Among 10 crystals of space group F222 that contain germanium, one is sought whose density of states near the Fermi level equals 0.314 states/eV per atom to within 0.010 states/eV per atom. Calculations with r2SCAN in VASP are made for a single candidate at a time. Earlier calculations give the following values of mean nearest-neighbour distance for the candidates.

```
candidate   mean nearest-neighbour distance (Å)
TaNbGe4                                   2.617
TiNbGe4                                   2.632
TiVGe4                                    2.591
TiTaSi2Ge2                                2.572
TiSiGe                                    2.580
ZrSiGe                                    2.694
TaSiGe                                    2.562
NbMoSi2Ge2                                2.558
VSiGe                                     2.501
VMoSi2Ge2                                 2.514
```

For crystals of space group F222 that contain germanium, previous results indicate that the density of states near the Fermi level is mostly lower where the mean nearest-neighbour distance is larger, and the search makes use of this.

1. First to be calculated is VMoSi2Ge2, with a density of states near the Fermi level of 0.523 states/eV per atom.
2. This is too high, so a crystal with a larger mean nearest-neighbour distance comes next: TiNbGe4, whose mean nearest-neighbour distance is 2.632 Å. It gives 0.326 states/eV per atom.
3. With the value above the target, a candidate with a larger mean nearest-neighbour distance is needed, and ZrSiGe (2.694 Å) gives 0.320 states/eV per atom.

This meets the target of 0.314 states/eV per atom to within tolerance, and the search among the crystals ends.